We look for the share of As replaced by P that brings the lattice parameter a of RbCd4As3 (R-3m) to 7.90 Å (tolerance 0.01 Å), using SevenNet-l3i5 in SevenNet. Runs are possible only at 0, 16.7, 50, 83.3 and 100 %.

The first try uses 0 % and yields 7.94 Å. The first run uses the setting at one end of the range and gives a value that is too high. Only settings on one side remain, so 50 % comes next. It gives 7.81 Å. The last two runs, joined by a straight line, point to about 15 %. The next run, at 16.7 %, the nearest available setting, gives 7.90 Å. This lies within the tolerance, so the search ends after three runs.